**Data for crystals of two elements: locating a given minimum direct gap**

This section records a search among 9 crystals of two elements for one with a minimum direct gap of 3.6 eV, with a tolerance of 0.1 eV. Candidates are calculated one after another with PBEsol+D3 using GPAW 26.7.0. Before these calculations, the crystal structures were relaxed with PBE.

The mean atomic mass of each candidate is already known and is listed below.

| candidate | mean atomic mass (u) |
|---|---|
| CuI (wurtzite) | 95 |
| SiC (P6_3mc) | 20 |
| Si3N4 (P6_3/m) | 20 |
| LiI (wurtzite) | 67 |
| LiC (Immm) | 9 |
| GeO2 (Pa-3) | 35 |
| SiO2 (C2/c) | 20 |
| MgO (wurtzite) | 20 |
| ZnSe (zinc blende) | 72 |

The choice is guided by earlier results for crystals of two elements: within that group, those with a higher mean atomic mass mostly show a smaller minimum direct gap.

1. The first calculation, for ZnSe, yields 1.1 eV.
2. Too low, so the search moves to a lower mean atomic mass. GeO2, at 35 u, yields 0.7 eV.
3. The value for GeO2 departs from the target, contrary to expectation from its mean atomic mass. Other factors play a part, and the search proceeds. Since the result falls short of the target, LiC is chosen next for its lower mean atomic mass of 9 u. Its value is 3.5 eV.

This is the crystal sought, as its value is close enough to 3.6 eV.